## Searching crystals that contain gallium for a wanted formation energy

Calculations with LDA in SIESTA, one candidate at a time, should find which of 9 crystals that contain gallium has a formation energy of -2.383 eV/atom within 0.050 eV/atom. Earlier calculations give the mean nearest-neighbour distance of each candidate, as the following table lists.

```json
[
  {"candidate": "BeGa2O4 (P2_1/m)", "mean nearest-neighbour distance (Å)": 1.7245},
  {"candidate": "Al2GaIn4As7 (R3m)", "mean nearest-neighbour distance (Å)": 2.5156},
  {"candidate": "KGaSeO (Pmm2)", "mean nearest-neighbour distance (Å)": 2.1988},
  {"candidate": "AlGaSbN (R3m)", "mean nearest-neighbour distance (Å)": 2.1018},
  {"candidate": "AlGa5As2N4 (Cm)", "mean nearest-neighbour distance (Å)": 2.0221},
  {"candidate": "TiZnGaIr (F-43m)", "mean nearest-neighbour distance (Å)": 2.6223},
  {"candidate": "GaIn3 (Cmmm)", "mean nearest-neighbour distance (Å)": 3.0182},
  {"candidate": "ScGaN2 (P-4m2)", "mean nearest-neighbour distance (Å)": 1.9938},
  {"candidate": "GaInTeS (Pmn2_1)", "mean nearest-neighbour distance (Å)": 2.5901}
]
```

The choice follows a trend from earlier results for crystals that contain gallium: those with a larger mean nearest-neighbour distance mostly have a higher formation energy.

The first candidate, GaIn3, gives 0.025 eV/atom.

A smaller mean nearest-neighbour distance should bring the value down, so we try BeGa2O4 (1.7245 Å) and find -2.356 eV/atom.

With this result, the search has found the crystal it needs.